### Biaxial strain in the (001) plane required for a target in-plane stress in SiGeO4 (C2)

Goal: an in-plane stress of 0.80 GPa for SiGeO4 (C2), within 0.10 GPa, set by biaxial strain in the (001) plane. All runs are LDA calculations in VASP. The answer must come from runs at -1.6, -0.8, +0.8 and +1.6 %, since these are the only settings that can be computed.

Starting at −1.6 % gives −1.03 GPa.

More stretching needs more tensile stress. As the value is too low, +0.8 % is the next setting to try. It gives 0.50 GPa.

From a straight line through the last two points, the target lies near +1.27 %. At +1.6 %, the nearest setting, the result is 0.98 GPa.

Look at +0.8 % and +1.6 %. No other setting lies between them. The target of 0.80 GPa falls between their results. But both results miss the tolerance. So the search ends with +1.6 % as the closest, at 0.98 GPa. Drawing a straight line between the two results gives about +1.30 %.